## Tuning the lattice parameter c of Al2In2BN5 (R3m) by pressure

I want to find the pressure at which Al2In2BN5 (R3m) has a lattice parameter c of 39.3046 Å, within 0.0500 Å. For this, I run PET-OMat-S calculations in UPET 0.3.1. The set of settings I can compute is fixed to 0, 3, 6 and 12 GPa, and no other setting can be checked.

The first run, at 0 GPa, gives 39.7547 Å. So far the value is too high. It is known that pressure usually shortens the lattice parameters. I therefore choose 6 GPa as the next setting and obtain 39.4430 Å. I continue further in the same direction, to 12 GPa. The result is 39.1950 Å. Result of the search: no setting qualifies. The target of 39.3046 Å sits between the values from 6 GPa and 12 GPa, two neighbouring settings, and both miss the tolerance. The best I have is 12 GPa, at 39.1950 Å. A straight line through both results crosses 39.3046 Å at about 9.3 GPa.